Among 9 crystals that contain molybdenum, a crystal with a formation energy of -0.2443 eV/atom, within 0.0400 eV/atom, is sought. Each formation energy comes from a PBEsol calculation in VASP, done one candidate after another.

The table below lists the mean nearest-neighbour distance of each candidate, taken from earlier calculations.

| candidate | structure | mean nearest-neighbour distance (Å) |
|---|---|---|
| CoAgMo6 | Pm-3 | 2.4738 |
| HfMoS5 | Pmn2_1 | 2.3099 |
| FePt2Mo | Pmmm | 2.6544 |
| WMoS3O | Amm2 | 2.1915 |
| W3MoC4 | Imm2 | 2.1874 |
| Ti2NbMoN2 | Imm2 | 2.0340 |
| TaV2MoC4 | C2/m | 2.0821 |
| WMoSi2Ge2 | Aem2 | 2.6199 |
| LiTa2Mo | Heusler | 2.7441 |

In earlier results for crystals that contain molybdenum, crystals with a larger mean nearest-neighbour distance mostly show a higher formation energy, and the candidates are chosen accordingly.

1. LiTa2Mo is the first candidate. Its formation energy is 0.2270 eV/atom.
2. Since the result is too high, CoAgMo6 is chosen for its smaller mean nearest-neighbour distance (2.4738 Å). It gives 0.2381 eV/atom.
3. With CoAgMo6, the result moved away from the target, against expectation from mean nearest-neighbour distance. Other factors play a part, and the search goes on. W3MoC4 follows, as its mean nearest-neighbour distance of 2.1874 Å is smaller and the last result was too high. The result is -0.2326 eV/atom.

This is within the tolerance of the target, so this crystal is the one sought.